The task was to find the share of Zn replaced by Mg at which the formation energy of Zn3CdO4 (Amm2) reached -2.320 eV/atom, within 0.040 eV/atom. This was answered with calculations using MACE-MPA-0 in MACE 0.3.16. Runs could be carried out only at 0, 33.3, 66.7 and 100 %.

A first run was made at 33.3 %. It gave -1.719 eV/atom. This came out too high, but one run alone did not show the direction, so a second run followed at 66.7 %, giving -2.017 eV/atom.

The change was in the right direction but too small, so we went on to 100 % and obtained -2.314 eV/atom. This met the requirement, and no further runs were made.